We wish to know the biaxial strain in the (001) plane at which the band gap of LaLuAl2O6 (I-42m) comes to 4.80 eV, give or take 0.01 eV. Calculations with mBJ, carried out in VASP, will settle the question. All geometries were taken from earlier relaxations with r2SCAN. Only the settings 0, +1, +2 and +3 % can be computed. Intermediate values are not available.

The opening run is made at 0 %, and it returns 4.93 eV. The opening run, at an extreme setting, gave too high a value. That leaves settings on a single side. Next is +2 %, with a result of 4.81 eV. This is within the tolerance, so the search stops here.